## Search over pressure for a chosen change in volume per atom in PtRu (WC type)

The change in volume per atom of PtRu (WC type) is to be brought to -2.3 %, within 0.1 %, by adjusting the pressure. Each setting is calculated with AM05 using VASP. Calculations are available only at the following settings: 2, 4, 6 and 8 GPa.

The first setting tried is 4 GPa, and the value there is -1.2 %. The value is too high. As a single run gives no direction, a second is made at 6 GPa, giving -1.8 %. On a straight line through the two latest runs, the target falls at about 7.7 GPa. At 8 GPa, the nearest setting, the value is -2.3 %. The result agrees with the target of -2.3 % within the tolerance, so the search stops here.